This section determines which biaxial strain in its plane brings the mean nearest-neighbour distance of InSnBiTe4 (single layer) to 3.0126 Å within 0.0009 Å, using LDA in SIESTA. Calculations are available only at -0.75, 0, +0.75 and +1.5 %.

A first calculation at 0 % yields 3.0181 Å.

So far the value is too high. It is known that stretching a crystal usually moves its atoms apart. The next run accordingly used −0.75 % and obtained 3.0123 Å.

This lies within the tolerance, and the search ends after two runs.